The goal is to find the pressure that brings the band gap of Sn3Se4S2 (R3) to 0.37 eV, with a tolerance of 0.01 eV. Each run is an LDA (VWN) calculation in FLEUR. The crystal structures had been relaxed with PBE+D3(BJ) before these calculations. Keep in mind that runs exist for 0, 0.5, 1, 1.5 and 2 GPa only.

The calculation at 0 GPa comes out at 0.45 eV.

Our first run sat at the end of the range of settings, and its value came out too high. Only settings on one side remain, so we try 0.5 GPa next, which gives 0.38 eV. The result is within the tolerance, and the search is finished after two runs.